Determination of the biaxial strain in the (001) plane that gave GaIn2As3 (I-4m2) the wanted in-plane stress

At which biaxial strain in the (001) plane does the in-plane stress of GaIn2As3 (I-4m2) come to -1.23 GPa, within 0.20 GPa? PBEsol calculations in VASP 6.6.1 were used to find out. The available runs covered -3, -1.5, +1.5 and +3 %, and nothing in between or beyond.

Run one was done at +3 % and gave 2.20 GPa. It was known that more stretching needs more tensile stress. As the current value was too high, the search moved to +1.5 %, which gave 1.14 GPa. A straight-line estimate through the last two results gave roughly -1.9 %. Rounded to the nearest available setting, -1.5 %, this yielded -1.32 GPa. That value lay within the tolerance, and the search was closed.